## Picking a crystal from crystals that contain nitrogen by its Young's modulus

This page records a search among 9 crystals that contain nitrogen for a Young's modulus of 76 GPa (tolerance 10 GPa). Calculations were done one by one with PET-OMAD-S in UPET. The table below gives the formation energy of each candidate, taken from earlier calculations.

```json
[
  {"candidate": "Sc4AlN5", "structure": "C2/m", "formation energy (eV/atom)": -1.8964},
  {"candidate": "GaInN2", "structure": "Pmc2_1", "formation energy (eV/atom)": -0.2860},
  {"candidate": "HfN", "structure": "WC type", "formation energy (eV/atom)": -1.5924},
  {"candidate": "Li2PbPN", "structure": "P4/mmm", "formation energy (eV/atom)": -0.0225},
  {"candidate": "V2WN3", "structure": "P-62c", "formation energy (eV/atom)": -1.1465},
  {"candidate": "TiTaN2", "structure": "P-6m2", "formation energy (eV/atom)": -1.5355},
  {"candidate": "Si3Ge2SnN8", "structure": "Pm", "formation energy (eV/atom)": -0.5658},
  {"candidate": "Zr2VCN2", "structure": "I4mm", "formation energy (eV/atom)": -1.2948},
  {"candidate": "Y5GaN6", "structure": "P-6m2", "formation energy (eV/atom)": -1.4497}
]
```

Earlier results for crystals that contain nitrogen show that those with a higher formation energy mostly have a lower Young's modulus. I used this to guide the choice.

The search starts at Si3Ge2SnN8, whose Young's modulus is 194 GPa. That is too high, so next is a crystal with a higher formation energy: Li2PbPN, with −0.0225 eV/atom. It gives 80 GPa. This is the crystal I was looking for, so the search ends here.